## Finding the biaxial strain in the (0001) plane at which RbYS2 (R-3m) reaches a target minimum direct gap

Sought: the biaxial strain in the (0001) plane that brings the minimum direct gap of RbYS2 (R-3m) to 3.00 eV, within 0.01 eV. Each run uses revPBE in GPAW. The crystal structures were relaxed beforehand with PBEsol. The available settings are -3, -2, -1 and 0 %. No other setting can be run.

Starting at 0 %, the result is 3.03 eV. The opening run, at the extreme setting, gave a value above the target. That leaves settings on a single side, and −1 % came next, with a result of 2.96 eV. No available setting meets the tolerance. The target of 3.00 eV falls between the results of the adjacent settings −1 % and 0 %, with 0 % the closer at 3.03 eV. By linear interpolation the target would be reached at about −0.4 %.